We want the pressure that brings the minimum direct gap of CsF (rock salt) to 5.50 eV, give or take 0.01 eV. Calculations with PBEsol, run in GPAW 26.7.0, are used to find it. Worth bearing in mind that runs are limited to 0, 1, 2, 3 and 4 GPa.

At 0 GPa the calculation returns 5.63 eV.

Value too high on the first run, at the limit of the range. With only one side left to try, 2 GPa is the obvious next step. It returns 5.50 eV.

Inside the tolerance, so no further runs are needed. Two runs in all.